Here the task is to find the biaxial strain in the (001) plane that brings the volume per atom of HfTiV2N4 (P2/m) to 9.739 Å³, with a tolerance of 0.010 Å³. The runs are done with MACE-MPA-0 in MACE 0.3.16. I can only run the calculation at 0, +1, +2 and +3 %, so I will restrict the search to these settings.

I begin at 0 %, which gives 9.646 Å³. The value so far is too low. Since stretching a crystal usually gives it more volume, I move to +2 %, which gives 9.839 Å³. Drawing a straight line through the last two results, I expect the target near +1.0 %. I take the closest available setting, +1 %, and get 9.741 Å³. That meets the target 9.739 Å³ within the tolerance, and I stop.